Here is how I searched 10 crystals that contain zinc for a formation energy of −2.1208 eV/atom, within 0.0800 eV/atom. The runs used SevenNet-0 in SevenNet, one candidate at a time.

Here are the candidates with their known mean atomic masses:

```
candidate     structure  mean atomic mass (u)
MgZn2SeS2          P3m1                 49.69
ZnPbTeSe            R3m                119.79
Zn3CdO4              Pm                 46.57
HfZn2SiO6            R3                 43.33
Mg2ZnCd2Te5         R3m                 97.68
BaZnPF           P4/nmm                 63.17
Zn2CdSb2P4        P-42m                 67.84
ZnSnO2             Pmmn                 54.02
Mg2Zn2SiSnO8       C2/m                 32.44
LiZnF3             Pnma                 25.86
```

Earlier results for crystals that contain zinc show that those with a higher mean atomic mass mostly have a higher formation energy. I used that to pick the next candidate.

First up was Zn2CdSb2P4. The result was 0.1505 eV/atom. The value was too high, so the next candidate needed a lower mean atomic mass. Mg2Zn2SiSnO8 has 32.44 u. Its result was −2.0699 eV/atom. That matches −2.1208 eV/atom within the tolerance. This is the one. It took two runs.